The ionisation energy across films that contain oxygen and the search for a chosen value

Calculations with rVV10 in VASP are used to search 12 films that contain oxygen for one whose ionisation energy comes to 5.2 eV, allowing a deviation of 0.1 eV, with one candidate calculated at a time. The calculations start from crystal structures that had already been relaxed with PBEsol.

For each of the candidates, the band gap is known from previous calculations, as summarised in the table that follows.

| candidate | crystal structure | film | band gap (eV) |
|---|---|---|---|
| Ta3P3Se2O13(100) | – | 10 Å, Se at the surface | 0.74 |
| HfO2(100) | Pca2_1 | 10.4 Å | 4.02 |
| Mg2CdO3(010) | Immm | 8.9 Å | 1.78 |
| LiTaO3(11-20) | R3c | 7.7 Å | 3.10 |
| YNbO4(001) | P2/c | 10.5 Å | 3.60 |
| Li2O(311) | – | 14 Å, Li at the surface | 2.52 |
| In2Si2O7(110) | C2/m | 15.6 Å | 2.25 |
| Ga2O3(0001) | R-3c | 6.7 Å | 3.06 |
| Ti2SiO3(11-20) | – | 8 Å, Si at the surface | 0.39 |
| Li9AgO5(311) | – | 14 Å, Ag at the surface | 1.01 |
| Ba2HfO4(001) | I4/mmm | 20.0 Å | 2.56 |
| SiO2(110) | rutile | 14.8 Å | 3.79 |

For films that contain oxygen, earlier results indicate that a larger band gap mostly comes with a higher ionisation energy. This relation is used to direct the search. The search begins with Li9AgO5(311), whose ionisation energy comes out as 5.0 eV. The result lies below the target, so the next candidate should have a larger band gap. This is Mg2CdO3(010), whose band gap is 1.78 eV, and it yields 5.2 eV. It follows that this is the crystal being looked for, found after two runs.